Here the goal is a static permittivity of 22, to within 1, among 14 crystals that contain sulfur. I did the calculations one by one with LDA in VASP 6.6.1. Earlier calculations give the band gap of each candidate, listed in the table below.

```
candidate            band gap (eV)
BaS (zinc blende)            2.508
Li3PSe2S2 (Fmm2)             2.195
Mg3ZnS4 (P3m1)               2.649
K2SnBi2S6 (P-31m)            1.000
CaS (rock salt)              1.976
Zn4SeS3 (P-43m)              1.826
Mg3CdSe3S (R3m)              2.025
K2S (antifluorite)           2.306
Mg4TeSe2S (Amm2)             1.629
Zr2SN2 (P6_3/mmc)            0.520
Rb2S (antifluorite)          1.908
Zn4Se3S (P-43m)              1.424
Ag3AuS2 (R32)                0.918
K2SnBiAsS6 (P3)              1.294
```

I chose the next candidate using a trend from earlier results: for crystals that contain sulfur, a larger band gap mostly means a lower static permittivity.

First I calculated Mg3CdSe3S and got 8. To bring the value up, Zr2SN2 is chosen for its smaller band gap (0.520 eV). Result: 22. So this crystal is the answer, after two runs.